# Screening crystals of space group R3m for a prescribed effective electron mass

The question to be answered is which of 9 crystals of space group R3m has an effective electron mass of 0.49 mₑ, within 0.03 mₑ. The effective electron mass is calculated for one candidate at a time with MS2 in GPAW. Before the values were computed, the structures were relaxed with r2SCAN.

The following values of the band gap are available from earlier calculations.

```
candidate,band gap (eV)
NaGeNO,0.736
KClO3,5.613
NaCNO,4.824
CdSnTe2,0.664
CsClO3,5.861
Cs2SnBr3Cl3,2.408
AlTlAsP,0.490
CdPbTe2,1.004
RbClO3,5.757
```

Among crystals of space group R3m, a larger band gap has mostly been found to go with a larger effective electron mass. The choice of candidates is guided accordingly.

The first candidate chosen is KClO3. Its effective electron mass is calculated as 1.06 mₑ.

The value lies above the target. A candidate with a smaller band gap is therefore needed, and Cs2SnBr3Cl3, with 2.408 eV, is calculated, giving 0.51 mₑ.

Since the target of 0.49 mₑ is met within the tolerance, this crystal is taken as the answer.